This memo records a search for the thickness of a film with (110) faces at which GaAs (zinc blende) reaches a minimum direct gap of 0.90 eV, give or take 0.02 eV. All runs use PBE in Quantum ESPRESSO 7.5. The settings open to me are 6.1, 10.2, 14.2 and 18.3 Å. Nothing in between can be run.

Starting point: 14.2 Å, with a result of 0.73 eV.

That is too low, and one run does not tell me which direction to go, so I tried 10.2 Å next. It gives 0.90 eV.

That meets the target within tolerance. I ended the search after two runs.